**Search over the biaxial strain in the (100) plane for a target density of Ag2S (Cmcm)**

At which biaxial strain in the (100) plane does the density of Ag2S (Cmcm) come to 6.988 g/cm³, within 0.020 g/cm³? This is determined with PBEsol in VASP. No settings other than -2.4, -1.2, 0, +1.2 and +2.4 % were considered in the runs.

A first run at 0 % gives 7.085 g/cm³.

So far the value is too high. +1.2 % is tried next, since stretching a crystal usually lowers its density. It gives 6.980 g/cm³.

The target of 6.988 g/cm³ is met within the tolerance, and the search is stopped.

Interpolation between the runs places exactly 6.988 g/cm³ at about +1.11 %.